Search over share of Mo replaced by V for a target density in Mo (bcc)

Which share of Mo replaced by V gives Mo (bcc) a density of 9.599 g/cm³, within 0.200 g/cm³? Runs with PBEsol in VASP are used to find it. Runs are available only at 0, 25, 50, 75 and 100 %.

The first run, at 50 %, gives 8.703 g/cm³.

This is below the target. A second run at 0 % is needed to see the trend. It gives 10.369 g/cm³.

The last two runs, joined by a straight line, point to about 23 %. The next run is at 25 %, the nearest setting. It gives 9.555 g/cm³.

No further runs are needed. The tolerance is met.